Which biaxial strain in the (001) plane brings the band gap of SiGe2CN4O2 (P1) to 5.455 eV, within 0.010 eV? Calculations with HSE06@PBE, carried out in GPAW, settle this. The calculations start from structures relaxed with another method, PBEsol. The available runs are limited to -3, -2, -1 and 0 %.

At 0 %, the calculation yields 5.245 eV.

With the first run at the edge of the range and its value too low, one side of the range is closed. The next run is at -2 %. Its value is 5.416 eV.

The last step went the right way but not far enough. The next run, further on at -3 %, gives 5.458 eV.

The tolerance is satisfied. The search therefore ends.

An interpolation between the runs places the exact value of 5.455 eV near -2.93 %.